### Dependence of the band gap of Al6Sb3As2P (Cm) on shear strain between [100] and [010]

Calculations with RPBE in GPAW are used to find the shear strain between [100] and [010] at which Al6Sb3As2P (Cm) attains a band gap of 0.45 eV, to within 0.01 eV. The crystal structures were relaxed beforehand with PBEsol. Runs can be carried out at 0, +0.75, +1.5 and +2.25 %, and at no other setting.

The opening run is made at 0 % and gives 0.55 eV. The value from the first run, made at the end of the available range, is too high. The search accordingly moves to the settings that remain on one side, beginning with +1.5 %, which gives 0.49 eV. Following a straight line through the two latest results leads to about +2.50 %. The nearest setting, +2.25 %, produces 0.45 eV. This value lies within the tolerance of the target, so the search stops here.